We want the minimum direct gap of Ga5InAs3P3 (Pm) to come to 1.03 eV, give or take 0.01 eV, by changing the strain along [001] under uniaxial stress. Each run is a calculation with MS2 in GPAW 26.7.0. These calculations start from structures that had already been relaxed with PBEsol. Only the following settings are available for runs: 0, +1, +2 and +3 %.

Starting at 0 %, we find 1.11 eV. The result at the extreme setting exceeds the target, which leaves settings on a single side. Of these, +1 % is the next to run, and it returns 1.06 eV. The linear estimate from the last two runs is about +1.6 %. The nearest setting we can use is +2 %, and it yields 0.99 eV. The available settings +1 % and +2 % are neighbours, and the target of 1.03 eV lies between their results, yet neither result is within the tolerance. The closest of the two is +1 %, with 1.06 eV. A straight line between the two results reaches the target at about +1.4 %.